## Selecting from crystals that contain copper by mean nearest-neighbour distance

We look among 12 crystals that contain copper for one with a mean nearest-neighbour distance of 3.0101 Å, within 0.0300 Å. The candidates are calculated one after the other with MS2, using GPAW 26.7.0.

The table below gives the mean atomic mass of each candidate, which is known in advance.

| candidate | structure | mean atomic mass (u) |
|---|---|---|
| CsCuBr3 | P6_3/mmc | 87.23 |
| ScCuNF | P3m1 | 35.38 |
| ScCu | CsCl type | 54.25 |
| CuBr | Pa-3 | 71.72 |
| Ni2Cu3AgSn2 | R3m | 81.66 |
| GaCuS2 | P6_3/mmc | 49.35 |
| CsCuCl3 | P6_3/mmc | 60.56 |
| CuI | wurtzite | 95.22 |
| CuBr | wurtzite | 71.72 |
| Cu2C | antifluorite | 46.37 |
| CuBr | P6_3/mmc | 71.72 |
| CsCuI3 | P6_3/mmc | 115.43 |

For crystals that contain copper, previous results indicate that the mean nearest-neighbour distance is mostly larger where the mean atomic mass is higher. The search makes use of this when choosing the next crystal.

For the first candidate, CuBr (Pa-3), the mean nearest-neighbour distance comes out at 2.4561 Å.

As the result lies below the target, the next choice is CsCuI3, with a higher mean atomic mass of 115.43 u. It gives 3.0270 Å.

This is the crystal that was sought, so the search stops after two runs.